**Selection of films that contain manganese by density of states near the Fermi level**

Which of 11 films that contain manganese has a density of states near the Fermi level of 0.711 states/eV per atom, within 0.010 states/eV per atom? The density of states near the Fermi level is calculated for one candidate at a time with r2SCAN in the unnamed plane-wave code.

Earlier calculations provide the mean nearest-neighbour distance for every candidate, as shown below.

| candidate | crystal structure | film | mean nearest-neighbour distance (Å) |
|---|---|---|---|
| Hf4MnCuPt2(110) | – | 9 Å, Mn at the surface | 2.6413 |
| MnAl2Si(10-10) | P6_3/mmc | 3.4 Å | 2.2243 |
| ScMnGa2Ni4(100) | – | 8 Å, Sc at the surface | 2.4691 |
| MnGaNi2(100) | – | 8 Å, Mn at the surface | 2.4652 |
| Mn5Al3Co10Sn2(110) | – | 10 Å, Sn at the surface | 2.4224 |
| Zr3MnCo2B3C3(100) | – | 10 Å, Mn at the surface | 1.8106 |
| MnGa2Ni4W(100) | – | 8 Å, W at the surface | 2.4775 |
| MnNi3(311) | Cu3Au type | 5.3 Å | 2.4201 |
| MnInCu4(10-10) | P6_3mc | 4.2 Å | 2.5202 |
| MnPt3(111) | Cu3Au type | 6.8 Å | 2.7380 |
| Ti3MnB2C2(100) | – | 9 Å, Mn at the surface | 1.9683 |

The choice is guided by earlier results for films that contain manganese, in which the density of states near the Fermi level is mostly higher where the mean nearest-neighbour distance is larger. The first candidate, MnInCu4(10-10), gives a density of states near the Fermi level of 0.492 states/eV per atom. To raise the result, MnPt3(111), with a larger mean nearest-neighbour distance of 2.7380 Å, is calculated next: 0.822 states/eV per atom. The last two results, joined by a straight line, point to a mean nearest-neighbour distance near 2.6647 Å. Among those left, Hf4MnCuPt2(110) at 2.6413 Å is closest, and it gives 0.709 states/eV per atom. This crystal meets the criterion, and the search concludes after three runs.